Among 13 crystals that contain magnesium, which reaches a band gap of 1.7 eV to within 0.2 eV? Calculations with VASP at the PBE+D3 level, one crystal at a time, decide it. All crystal structures had been relaxed with PBE+D3(BJ) before these calculations.

Known values of the mean atomic mass for the candidates:

```
candidate  structure  mean atomic mass (u)
MgSn3O4           Cm                    56
Ca3MgCl8        C2/m                    36
Mg2CdHgI8         Pm                   115
MgCl2      CdI2 type                    32
CaMgCl4         C2/m                    34
Mg2ZnCl6        C2/m                    36
MgHgI4        P2_1/m                   122
MgCdI4        P2_1/m                   107
MgSbSe3          R-3                    77
CaMg2I6         C2/m                    94
MgZnBr4         P2/m                    68
CaMg3Cl8        C2/m                    33
MgCdCl4         C2/m                    46
```

Following earlier results for crystals that contain magnesium, in which a higher mean atomic mass mostly came with a smaller band gap, the choice is made accordingly. For CaMgCl4, the first candidate, the result is 5.1 eV. Since the value is too high, we pick MgCdI4 with its higher mean atomic mass (107 u) and obtain 2.4 eV. Too high. Next is MgHgI4, with the higher mean atomic mass of 122 u, giving 1.6 eV. The result is within tolerance, so this is the crystal sought, and the search ends after three runs.